The goal is a minimum direct gap of 0.543 eV for Ca5As3H (P6_3/mcm), within 0.009 eV, by adjusting the biaxial strain in the (0001) plane. The runs below were done with PBE in FLEUR. All structures used here come from an earlier relaxation with PBEsol. Of all the settings one might want, only -2, -1, 0, +1 and +2 % can actually be computed.

The first calculation is at 0 % and yields 0.512 eV. The value is below the target. With only one point the direction is unknown, so I tried -2 % next, which gives 0.570 eV.

A linear estimate based on the last two runs suggests -1.1 %. The closest setting is -1 %, and the calculation there gives 0.542 eV. That falls within the tolerance around the target, which ends the search.

The full list of runs, in the order they were carried out, is below.

| strain (%) | minimum direct gap (eV) |
|---|---|
| 0 | 0.512 |
| -2 | 0.570 |
| -1 | 0.542 |